Searching crystals of three elements for a wanted maximum zone-centre phonon frequency without LO shift

Using PET-OMat-S in UPET, I compute the maximum zone-centre phonon frequency without LO shift of one candidate after another among 8 crystals of three elements until one is at 555.19 cm⁻¹ to within 10.00 cm⁻¹.

The table below gives the mean atomic mass of each candidate, which I already had.

| candidate | mean atomic mass (u) |
|---|---|
| EuPd2Ge2 (P4/nmm) | 102.01 |
| ZrHf3Si4 (Pmm2) | 92.38 |
| MnFe2Co (Pmmm) | 56.39 |
| LiMgSb (P6_3mc) | 51.00 |
| Al2WB2 (Imm2) | 51.88 |
| FeCo2Ni (Pmm2) | 58.10 |
| Nb6InSn (Pm-3) | 98.87 |
| ZrNbF6 (Fm-3m) | 37.26 |

Earlier results for crystals of three elements show that those with a higher mean atomic mass mostly have a lower maximum zone-centre phonon frequency without LO shift. I use this to choose the next candidate. The first candidate is EuPd2Ge2, and its maximum zone-centre phonon frequency without LO shift comes out as 214.19 cm⁻¹. That falls short, so I went to a lower mean atomic mass with FeCo2Ni (58.10 u): 272.19 cm⁻¹. That is too low, so next is a crystal with a lower mean atomic mass: LiMgSb, at 51.00 u. It gives 267.19 cm⁻¹. The result for LiMgSb moved away from the target, against the rule of thumb, so the mean atomic mass is not all that counts. To bring the value up I chose ZrNbF6, whose mean atomic mass of 37.26 u is lower. Its result is 555.48 cm⁻¹. Good enough: this crystal meets the target, and it took four runs.